Let's find which biaxial strain in the (001) plane brings the mean nearest-neighbour distance of CuAsS (Pnma) to 2.2507 Å, within 0.0008 Å. The calculations use LDA in GPAW. We can only run the calculation at a fixed set of settings, namely -1, 0, +1 and +2 %.

Starting at 0 %, the result is 2.2450 Å.

The value so far is too low. We know that stretching a crystal usually moves its atoms apart, so the next setting should lie on the side that corrects this. That points to +1 %, which gives 2.2506 Å. Since this is within the tolerance of the target value, there is no need for another run.